This search looked for a crystal among 11 crystals of three elements whose shear modulus was 39.36 GPa to within 3.00 GPa. Each candidate was calculated separately with GFN1-xTB in tblite. Values of volume per atom for each candidate, taken from earlier calculations, were as follows.

```
candidate  structure  volume per atom (Å³)
Si2Ge3Sn      C222_1                 24.41
Cu3I2Br           Cm                 28.05
TaSi4C5          R3m                 11.80
ScTi3C4         Cmmm                 10.03
WSeS          P6_3mc                 17.76
Cu5Cl4F       I4/mmm                 16.92
MgGa2O4       spinel                 11.03
Al8As5P3          Pm                 21.51
Si8Ge3Sn          Cm                 23.25
Al2InP3         P3m1                 23.11
HfTi3S8        P-4m2                 17.83
```

The choice was guided by earlier results for crystals of three elements: in most of them, a larger volume per atom came with a lower shear modulus.

The first candidate was Si8Ge3Sn, with a shear modulus of 35.60 GPa.

Since the last result fell short of the target, Al2InP3 was tried next, as its volume per atom of 23.11 Å³ was smaller. It gave 30.69 GPa.

Al2InP3 went against the expected trend, moving the result away from the target. Since volume per atom did not account for this alone, the search continued. To bring the value up toward the target, Al8As5P3 was taken next for its smaller volume per atom of 21.51 Å³. The result was 31.48 GPa.

To bring the value up toward the target, HfTi3S8 was taken next for its smaller volume per atom of 17.83 Å³. The result was 28.43 GPa.

With HfTi3S8, the value went the wrong way despite the rule of thumb, so volume per atom was not the only factor. The search was continued. Being too low, the value called for a crystal with a smaller volume per atom. WSeS, at 17.76 Å³, was chosen and gave 39.60 GPa.

This crystal was accepted as the one sought, which ended the search.